**The Young's modulus of crystals that contain boron: a search for a target value**

We seek, among 11 crystals that contain boron, a crystal with a Young's modulus of 174 GPa. A deviation of 10 GPa is accepted. Each candidate is calculated separately with PET-OMAD-S, using UPET.

For each candidate, the mean nearest-neighbour distance has already been calculated. We collect these values here.

| candidate | structure | mean nearest-neighbour distance (Å) |
|---|---|---|
| AlB3As4 | P-43m | 2.157 |
| Ga3BP4 | P-43m | 2.148 |
| AlGaBP3 | P3m1 | 2.160 |
| GaIn2BAs4 | I-4 | 2.283 |
| GaBSbAs | Immm | 2.525 |
| Ti3SiB2 | P6_3/mmc | 2.278 |
| B6Bi | R-3m | 1.815 |
| AlBN2 | P3m1 | 1.642 |
| B2PN | R3m | 1.680 |
| AlGa3B2P6 | Cm | 2.123 |
| V10SiPbB4 | I422 | 2.180 |

Earlier results for crystals that contain boron show a pattern. Those with a larger mean nearest-neighbour distance mostly have a lower Young's modulus. This guides the choice of candidates.

The starting candidate is V10SiPbB4. The value obtained is 327 GPa.

This is too high. The next candidate should have a larger mean nearest-neighbour distance. We take GaBSbAs, with a mean nearest-neighbour distance of 2.525 Å. It gives 70 GPa.

A straight line through the last two results puts the target at a mean nearest-neighbour distance of about 2.385 Å. Of the remaining candidates, GaIn2BAs4 comes nearest, at 2.283 Å. It gives 93 GPa.

The result lies below the target. We therefore turn to a crystal with a smaller mean nearest-neighbour distance: Ti3SiB2, at 2.278 Å. Its value is 180 GPa.

For Ti3SiB2, the result of 180 GPa is acceptable. The search is complete.